The question here is at which biaxial strain in its plane the film height of IrAsI (single layer) reaches 2.63 Å, within 0.02 Å. We answer it with LDA calculations in GPAW. Only the settings -3, -1.5, 0, +1.5 and +3 % were available for the runs.

The initial setting is 0 %, and it gives 2.80 Å. This is too high, and a single run does not show which way to go. A second run at −1.5 % gives 2.88 Å. Based on a linear estimate through the last two runs, the target should lie at about +3.2 %. At +3 %, the nearest available setting, the result is 2.64 Å. The result is close enough to the target of 2.63 Å, and the search stops after three runs.